Task: find the pressure at which the lattice parameter c of PtSn (NiAs type) reaches 5.3964 Å, within 0.0030 Å. We answer this with PET-OMAD-S calculations in UPET 0.3.1. Only the settings 0, 2, 4 and 6 GPa can be used for the runs.

At 0 GPa, the first run gives 5.4386 Å. With 4 GPa we get 5.4028 Å. We chose this setting because the last value was too high and pressure usually shortens the lattice parameters. Right direction, too small a step. We continue to 6 GPa. The result is 5.3865 Å. The closest result is 5.4028 Å, from 4 GPa. It is still outside the tolerance. The target 5.3964 Å lies between the results for the neighbours 4 GPa and 6 GPa. A straight line between these results crosses the target at about 4.8 GPa.

For reference, the table below lists the runs in the order in which they were carried out.

<table>
<tr><th>pressure (GPa)</th><th>c (Å)</th></tr>
<tr><td>0</td><td>5.4386</td></tr>
<tr><td>4</td><td>5.4028</td></tr>
<tr><td>6</td><td>5.3865</td></tr>
</table>